**Which of the crystals that contain iron has the wanted density of states near the Fermi level?**

Which of 12 crystals that contain iron has a density of states near the Fermi level of 0.96 states/eV per atom, within 0.02 states/eV per atom? To answer this, we calculate the density of states near the Fermi level with PBE in SIESTA 5.4.2, one candidate at a time. Each candidate's mean nearest-neighbour distance has been calculated before, and the values are summarised below.

\begin{tabular}{lr}
\hline
candidate & mean nearest-neighbour distance (Å) \\
\hline
BaFeO3 (cubic perovskite) & 2.1440 \\
CaFeCoP2 (I-4m2) & 2.3826 \\
ZrFePdSi2 (I-4m2) & 2.4642 \\
FeCo (R-3m) & 2.5138 \\
MnFeNi3Pd3 (P4mm) & 2.5751 \\
Fe2Co3Ni3 (P-4m2) & 2.4836 \\
FeRuSi4 (R-3m) & 2.3506 \\
Fe4Ni3Pt (P4/mmm) & 2.5333 \\
FeCoNi5Pd (P4/mmm) & 2.4992 \\
Fe4NiPtIr2 (C2/m) & 2.6022 \\
Fe2CoPd (Cmmm) & 2.5979 \\
Fe2CoNi (P4/mmm) & 2.4721 \\
\hline
\end{tabular}

In earlier results for crystals that contain iron, the mean nearest-neighbour distance and the density of states near the Fermi level have mostly risen together, so that a larger mean nearest-neighbour distance usually means a higher density of states near the Fermi level. We follow this pattern when choosing the next candidate.

Our first choice is FeCoNi5Pd, and its density of states near the Fermi level turns out to be 1.33 states/eV per atom. Too high. FeRuSi4, with a smaller mean nearest-neighbour distance of 2.3506 Å, comes next. It yields 0.57 states/eV per atom. Joining the last two results with a straight line points to a mean nearest-neighbour distance near 2.4269 Å. The closest remaining candidate is ZrFePdSi2, at 2.4642 Å, which yields 0.57 states/eV per atom. As the value falls short of the target, a crystal with a larger mean nearest-neighbour distance is chosen next. This is Fe2Co3Ni3, at 2.4836 Å, and the result is 0.77 states/eV per atom. After four runs, it is worth taking stock. The rule behind the search, together with the values computed so far, places the wanted mean nearest-neighbour distance between 2.4836 Å and 2.4992 Å. None of the candidates left to try has a value in that interval, so the search stops at this point. Of the crystals computed, Fe2Co3Ni3 came closest, at 0.77 states/eV per atom.